Finding a crystal with a target mean nearest-neighbour distance among crystals of space group P-4m2 that contain nitrogen

Here we search among 12 crystals of space group P-4m2 that contain nitrogen for a crystal with a mean nearest-neighbour distance of 2.555 Å, give or take 0.020 Å. Each candidate is calculated separately with PBE in VASP.

To guide the search, we use the mean atomic mass, which is already known for every candidate and is listed in the following table.

| candidate | mean atomic mass (u) |
|---|---|
| YInAs2N4 | 51.20 |
| Cd2Co3Cu3N2 | 62.03 |
| KLiHfN2 | 50.51 |
| Al4SbP2N | 38.21 |
| In4SbP2N | 82.12 |
| Ba3Hf3Al2N2 | 102.94 |
| YGaN2 | 46.66 |
| MgSnN2 | 42.76 |
| Ga4SbP2N | 59.58 |
| RbCaScN2 | 39.70 |
| RbTaCuN2 | 71.60 |
| AlInB2N4 | 27.43 |

For crystals of space group P-4m2 that contain nitrogen, earlier results suggest that a higher mean atomic mass usually goes together with a larger mean nearest-neighbour distance. This gives us a useful hint about which candidate to try next. A first calculation for RbTaCuN2 gives 2.275 Å. This is too low, so we next try a crystal with a higher mean atomic mass: Ba3Hf3Al2N2, whose mean atomic mass is 102.94 u. It gives 2.561 Å. So this is the crystal we were looking for, with a result close enough to 2.555 Å. The search took two runs.